### Finding the biaxial strain in the (001) plane that gives Zr2CoNiSi4 (Pm) a chosen volume per atom

The goal is to find the biaxial strain in the (001) plane that gives Zr2CoNiSi4 (Pm) a volume per atom of 15.117 Å³, within 0.010 Å³. Calculations with CHGNet 0.3.0 in the chgnet package are used for this. We were limited to runs at -0.75, 0, +0.75 and +1.5 %.

The search begins at 0 %. Here the result is 14.941 Å³. So far the result is too low. Since stretching a crystal usually gives it more volume, the next setting should be +1.5 %. The run with +1.5 % gives 15.116 Å³. This value is close enough to 15.117 Å³. No further runs are needed.